The question is at which strain along [001] under uniaxial stress the mean nearest-neighbour distance of W3MoO12 (P4/mmm) reaches 1.874 Å, within 0.001 Å. I answered it with PBEsol calculations in VASP. Runs are restricted to the following settings: -3, -2, -1 and 0 %.

The first run is at 0 % and gives 1.900 Å. So far the value is too high. The next setting follows from the fact that stretching a crystal usually moves its atoms apart, which points to -1 %. Its result is 1.892 Å. A linear estimate from the last two points puts the target near -3.2 %. The closest setting that can be run is -3 %, and it gives 1.874 Å. With this result inside the tolerance, the search is complete after three runs.

Here are all the runs described above, in the order they were made:

```
strain (%)  mean nearest-neighbour distance (Å)
0                                         1.900
-1                                        1.892
-3                                        1.874
```